Finding the pressure that gives In2Ge2O7 (Fd-3m) a desired band gap

At which pressure does the band gap of In2Ge2O7 (Fd-3m) come to 1.54 eV, within 0.02 eV? We settle this by calculations with PBEsol in VASP 6.6.1. Calculations are available only at the following settings: 0, 2, 4 and 6 GPa.

We begin at 0 GPa and obtain 1.31 eV. The opening run was placed at the edge of the range of settings. Its result fell short of the target, which leaves only the settings on one side to explore. Moving to 2 GPa gives 1.40 eV. A straight line through the last two runs reaches the target at about 5.1 GPa. The nearest available setting is 6 GPa, which gives 1.57 eV. The target lies between the results at 2 GPa and 6 GPa, so we try 4 GPa, which lies between them. It gives 1.49 eV. No available setting reaches the target of 1.54 eV within the tolerance. The neighbouring settings 4 GPa and 6 GPa give results on either side of the target, but both fall outside it. The closest is 6 GPa, with 1.57 eV. A straight line between the two results would reach the target at about 5.2 GPa.